For N2O (Pnma), we search for the pressure that gives a lattice parameter a of 5.778 Å within 0.020 Å. The calculations use HSE06+D3 in VASP. Only the settings 0, 1, 2 and 4 GPa are open to calculation.

Our first run uses 1 GPa and returns 5.893 Å. So far the result is too high, and pressure usually shortens the lattice parameters. The search therefore continues with 4 GPa and obtains 5.599 Å. Drawing a straight line through the last two results, we expect the target at about 2.2 GPa. The nearest setting, 2 GPa, yields 5.778 Å. With this value inside the tolerance, no further run is needed.